Energy above the bulk of sheets that contain iodine: screening for a target value

Target: energy above the bulk of 0.229 J/m², within 0.007 J/m², among 12 sheets that contain iodine. Method PET-MAD-S 1.6+D3(BJ), program UPET 0.3.1, one candidate per run.

Values of mean nearest-neighbour distance for the candidates are known from earlier calculations and are given in the following table.

```
candidate	form	mean nearest-neighbour distance (Å)
ThTe2I2	2 layers	3.011
LaI3	2 layers	3.185
BiSbI6	2 layers	3.037
BiIO	2 layers	2.682
CuI	5 layers	2.640
MgPb3I8	2 layers	3.106
Tl2Pt4Bi3I3	2 layers	2.750
ZnAl2P2I2	single layer	2.385
Be2PI	3 layers	2.186
PbI2	3 layers	3.241
TiIN	single layer	2.271
BiI3	single layer	3.091
```

For sheets that contain iodine, a larger mean nearest-neighbour distance has mostly been found together with a lower energy above the bulk in earlier results. The next candidate was selected on this basis. The search begins with BiI3, which gives 0.184 J/m². The value falls short of the target. A smaller mean nearest-neighbour distance is chosen, that of BiSbI6 (3.037 Å), giving 0.194 J/m². Since the result is too low, ThTe2I2 follows, its mean nearest-neighbour distance being smaller at 3.011 Å. It gives 0.227 J/m². With this result the search ends, since this crystal is the one being looked for.